At which strain along [0001] under uniaxial stress does HfSiC2 (R3m) attain a mean nearest-neighbour distance of 1.9896 Å within 0.0010 Å? I address this question with MACE-MPA-0 in MACE 0.3.16. I could only run calculations at -2, -1, 0, +1 and +2 %, so the answer is restricted to these settings.

My first run, at 0 %, gives 1.9835 Å. At this point my result was too low. It is known that stretching a crystal usually moves its atoms apart, so the next setting I chose was +2 %, and it yielded 1.9956 Å. A straight line through the last two runs reaches the target at about +1.0 %. The nearest available setting is +1 %, which gives 1.9893 Å. This matches the target of 1.9896 Å within the tolerance, so I stopped the search after three runs.

Below, the runs appear in the order of their execution.

```
strain (%),mean nearest-neighbour distance (Å)
0,1.9835
2,1.9956
1,1.9893
```